### Finding a crystal with a chosen band gap among crystals of four elements

Which of 13 crystals of four elements has a band gap of 0.594 eV, to within 0.100 eV? We calculate the band gap for one candidate at a time, using LDA in GPAW. The crystal structures used here had been relaxed beforehand with another method, PBE.

Each candidate is listed below together with its mean atomic mass, which is known beforehand.

```
candidate,mean atomic mass (u)
Bi2AsPO8 (C2),54.32
HfInN2F (P-6m2),68.06
KZr2BiSe6 (P4/mmm),90.44
Ba2ZrRuO6 (C2/m),56.29
Sc2AlGaO6 (R3),28.26
ScGa2InN4 (P3m1),44.41
AlInAsP (Pm),61.92
HfTaMoC3 (C2/c),81.90
YAl3Ga2N6 (Cm),32.78
HfNbW2O8 (C2/m),63.92
AlGa2BiP4 (Pm),62.41
Li6TaNbO16 (C2),23.81
La2AlBiO6 (P4/mmm),60.98
```

Earlier results for crystals of four elements show that mean atomic mass and band gap mostly move in opposite directions, so that a higher mean atomic mass tends to go with a smaller value of band gap. We use this to guide the choice among the candidates.

First we calculate Li6TaNbO16 and obtain a band gap of 2.139 eV. This is too high, so we turn to a crystal with a higher mean atomic mass: ScGa2InN4, whose mean atomic mass is 44.41 u. It gives 1.065 eV. From a linear estimate through the last two results, the target should lie at a mean atomic mass near 53.44 u. Of the candidates still open, Bi2AsPO8 at 54.32 u is nearest. It gives 3.243 eV. This time the rule of thumb fails: Bi2AsPO8 lies further from the target than before, so the mean atomic mass cannot be all that counts. The search continues. We are above the target and therefore move to a higher mean atomic mass. For KZr2BiSe6, at 90.44 u, we find 0.000 eV. Joining the last two results by a straight line, we expect the target near a mean atomic mass of 83.82 u. The closest remaining candidate is HfTaMoC3, at 81.90 u, which yields 0.000 eV. That falls short, so we pick a candidate with a lower mean atomic mass, namely HfInN2F (68.06 u), which yields 0.533 eV. With this result the search ends, since the crystal matches the target of 0.594 eV.